What we set out to find was the pressure that brought the volume per atom of Cd4Te2SeS (Pm) to 30.4 Å³ within 0.1 Å³, using PBE calculations in ABINIT. Only the settings 0, 0.5, 1, 1.5 and 2 GPa are admissible for the calculations.

At 0 GPa, the starting point, the calculation gave 31.8 Å³. At this point the value was too high. We knew that pressure lowers the volume per atom, so we moved to 0.5 GPa, which gave 31.4 Å³. The direction was right, but we had not gone far enough. We continued to 1 GPa, which came out at 31.1 Å³. From the last two runs, a linear estimate gave about 2.17 GPa. We could not run exactly there, so we took 2 GPa and got 30.4 Å³. So we had hit the target within the tolerance and stopped.